**A target band gap among crystals that contain oxygen**

Which of 10 crystals that contain oxygen has a band gap of 7.3 eV, within 0.1 eV, is determined by calculating the band gap for one candidate at a time with HSE06 in the unnamed plane-wave code.

The table below lists the known mean atomic mass of each candidate.

| candidate | mean atomic mass (u) |
|---|---|
| BaSnO3 (cubic perovskite) | 61 |
| HgCr2O4 (spinel) | 53 |
| SiO2 (P6_322) | 20 |
| LaAlO3 (R-3c) | 43 |
| SrO (rock salt) | 52 |
| MgO (NiAs type) | 20 |
| HfO2 (fluorite) | 70 |
| MgO (P6_3/mmc) | 20 |
| LaAlO3 (cubic perovskite) | 43 |
| Ga2O3 (corundum) | 37 |

The choice is guided by earlier results for crystals that contain oxygen, in which a higher mean atomic mass mostly came with a smaller band gap.

Calculation of the first candidate, HgCr2O4, yields 2.4 eV. As the last value lies below the target, SiO2, with a lower mean atomic mass of 20 u, follows. It yields 7.3 eV. This result is close enough to 7.3 eV, and the crystal is taken as the one sought. In total, two runs were made.